Target: a lattice parameter c of 12.5062 Å for GeSn4C3 (P3m1), with a tolerance of 0.0100 Å. We vary the pressure and calculate each case with rev-vdW-DF2 in Quantum ESPRESSO 7.5. The settings we can actually compute are 0, 2, 4 and 8 GPa, and no others.

The first run, at 0 GPa, gives 12.7485 Å. The value so far is too high. Since pressure usually shortens the lattice parameters, the next setting to try is 4 GPa, and it gives 12.6080 Å.

Drawing a line through the last two points puts the target near 6.9 GPa. We take 8 GPa, the closest option, and get 12.5021 Å. This is close enough to 12.5062 Å, within the tolerance. The search ends after three runs.